**Finding the volume per atom at which C (diamond) reaches a target band gap**

The band gap of C (diamond) depends on the volume per atom. Using BLYP+D4 in VASP, we search for the setting that brings it to 4.57 eV, within 0.01 eV. Each run must use one of the following settings: 5.331, 5.445, 5.558, 5.785 and 6.012 Å³.

The first run, at 5.785 Å³, gives 4.42 eV. The result falls short of the target. With only one run, the direction is not yet known, so 5.558 Å³ is tried next, giving 4.52 eV. The last two runs suggest, by a linear estimate, a setting of about 5.44 Å³. The closest one available is 5.445 Å³, and it yields 4.57 eV. Since this is within the tolerance, the search is complete.